Calculations with PBE in SIESTA 5.4.2 search 12 crystals that contain tin for an effective electron mass of 0.43 mₑ, within 0.02 mₑ, one candidate at a time.

The following table reports the minimum direct gap of each candidate as known from earlier calculations.

| candidate | structure | minimum direct gap (eV) |
|---|---|---|
| SrSn2PbO6 | P4mm | 1.087 |
| Hf2SiSnO8 | I-4m2 | 3.114 |
| CaSc2SnO6 | R-3 | 3.687 |
| ZrGe2SnO6 | Fm-3m | 1.480 |
| Sr2ZrSnO6 | I4/m | 3.693 |
| Si2GeSn3O12 | P2 | 1.855 |
| HfCd2SnO6 | I4/m | 1.121 |
| Cs2SnI4Br2 | Imm2 | 0.441 |
| Ca2HfSnO6 | I4/m | 3.901 |
| HfSi2SnO8 | P2 | 2.868 |
| Li2SnF6 | P-31m | 4.418 |
| SrY2SnO6 | R32 | 1.511 |

For crystals that contain tin, earlier results link a larger minimum direct gap to a larger effective electron mass in most cases, and the search relies on this link. A calculation for ZrGe2SnO6, the first candidate, yields 0.31 mₑ. The result falls short of the target. We turn to a crystal with a larger minimum direct gap, HfSi2SnO8 with 2.868 eV, and obtain 0.46 mₑ. Too high, so we pick a crystal with a smaller minimum direct gap. The choice is Si2GeSn3O12, at 1.855 eV, which gives 0.43 mₑ. This crystal fits the target of 0.43 mₑ, and the search concludes after three runs in total.